This search finds the strain along [1-100] under uniaxial stress that gives Si2Sn3Pb3 (P3m1) a volume per atom of 35.459 Å³, within 0.020 Å³. Each run is a PBE calculation in CP2K 2026.2. Only the settings -1, 0, +1 and +2 % can be computed.

At 0 %, the first run yields 35.145 Å³. The current value is too low, and stretching a crystal usually gives it more volume. This points to +1 % as the next setting. It gives 35.322 Å³. The linear estimate from the last two runs is about +1.8 %. The closest setting available is +2 %, which gives 35.468 Å³. That result meets the target of 35.459 Å³ within the tolerance. The search stops after three runs.

Each run mentioned above appears in the table below, earliest first.

| strain (%) | volume per atom (Å³) |
|---|---|
| 0 | 35.145 |
| 1 | 35.322 |
| 2 | 35.468 |